**Matching a set elastic constant C11 within a group of crystals that contain lead**

We look among 8 crystals that contain lead for an elastic constant C11 of 49 GPa within 10 GPa, calculating one candidate after another with revTPSS in VASP.

Earlier calculations give the volume per atom of each candidate:

```
candidate                   volume per atom (Å³)
PbSe (rock salt)                            29.0
SnPbTeS (P4/mmm)                            29.6
PbS (rock salt)                             26.3
HfPbO3 (cubic perovskite)                   14.1
CsPbBr3 (cubic perovskite)                  42.2
PbTiO3 (cubic perovskite)                   12.3
PbTe (rock salt)                            34.2
PbZrO3 (cubic perovskite)                   14.5
```

Guide: for crystals that contain lead, earlier results show a lower elastic constant C11 mostly where the volume per atom is larger.

The first candidate is PbTe, with an elastic constant C11 of 120 GPa.

The result is too high. CsPbBr3, with the larger volume per atom of 42.2 Å³, follows and gives 48 GPa.

So this crystal is the one sought.